## Picking out one of the crystals of space group I4/mmm by its minimum direct gap

Among 9 crystals of space group I4/mmm, I'm looking for one whose minimum direct gap comes to 1.47 eV, within 0.10 eV. Method: BEEF-vdW in VASP 6.6.1, one candidate per run.

We already have the volume per atom for all candidates from earlier calculations:

```json
[
  {"candidate": "GaO", "volume per atom (Å³)": 14.38},
  {"candidate": "Sb2SeO2", "volume per atom (Å³)": 17.70},
  {"candidate": "Sr2SiO4", "volume per atom (Å³)": 12.47},
  {"candidate": "Ca2SiO4", "volume per atom (Å³)": 10.99},
  {"candidate": "Sr2PbO4", "volume per atom (Å³)": 17.07},
  {"candidate": "InO", "volume per atom (Å³)": 19.25},
  {"candidate": "Sr2SnO4", "volume per atom (Å³)": 15.55},
  {"candidate": "AlO", "volume per atom (Å³)": 13.13},
  {"candidate": "Bi2SeO2", "volume per atom (Å³)": 19.53}
]
```

Past results on crystals of space group I4/mmm point one way. A larger volume per atom usually comes with a smaller minimum direct gap, and that helps decide what to try.

I started with Sr2SnO4, which gives a minimum direct gap of 2.92 eV. The result is above the target, so the next candidate should have a larger volume per atom. Sr2PbO4 has 17.07 Å³ and comes out at 1.51 eV. This result fits, so this crystal is the answer and the search ends.